The task is to find one of 12 films that contain indium whose band gap is 0.644 eV, within 0.080 eV. The band gap is obtained from calculations with PBEsol in VASP, made for a single candidate at a time.

The mean nearest-neighbour distance of each candidate is already known from earlier calculations and is listed in the following table.

```
candidate,crystal structure,film,mean nearest-neighbour distance (Å)
MgAlInO4(11-20),R3m,6.6 Å,1.9072
Al3In2As2P3(11-20),R3m,8.1 Å,2.3984
AlInAsP(010),Cc,8.2 Å,2.4206
InAs(11-20),wurtzite,6.4 Å,2.6235
AlIn2P3(010),Cc,3.5 Å,2.3933
InNiAuSn(11-20),P3m1,4.1 Å,2.5413
InAu2Sb(100),Pmmn,6.6 Å,2.7584
GaInO3(100),C2/m,12.7 Å,1.9078
GaInSb2(100),Pmn2_1,6.7 Å,2.6874
Al2InBP4(11-20),P3m1,7.5 Å,2.2073
InP(110),–,"10 Å, P at the surface",2.5260
Al2InNiCu2(10-10),–,"7 Å, In at the surface",2.4694
```

Earlier results for films that contain indium show that those with a larger mean nearest-neighbour distance mostly have a smaller band gap. This guides the choice among the candidates.

A first calculation, for InAs(11-20), gives 0.991 eV.

The value is above the target, and the next candidate is therefore InAu2Sb(100), whose mean nearest-neighbour distance of 2.7584 Å is larger. Its result is 0.000 eV.

On a linear estimate from the last two results, the target corresponds to a mean nearest-neighbour distance of roughly 2.6707 Å. The closest remaining candidate is GaInSb2(100), at 2.6874 Å, which yields 0.519 eV.

Taken together, the results so far and the rule that guided the search place the wanted crystal at a mean nearest-neighbour distance between 2.6235 Å and 2.6874 Å. None of the candidates not yet computed falls within that interval, so the search ends here without a match. The closest result was that of GaInSb2(100), at 0.519 eV.